### Finding the pressure that gives TiPtS4 (P2/m) a chosen density

The question now is at which pressure the density of TiPtS4 (P2/m) reaches 6.01 g/cm³, to within 0.02 g/cm³. I answer it with PBE+D3(BJ) calculations in GPAW 26.7.0. I can only run the calculation at 0, 1.5, 3 and 4.5 GPa, so I will restrict the search to these settings.

My first calculation is at 0 GPa. It gives 5.66 g/cm³. Since the value is too low and pressure raises the density, I shift to 3 GPa. The result there is 6.01 g/cm³. The result lies within the tolerance of the target, so I am done after two runs.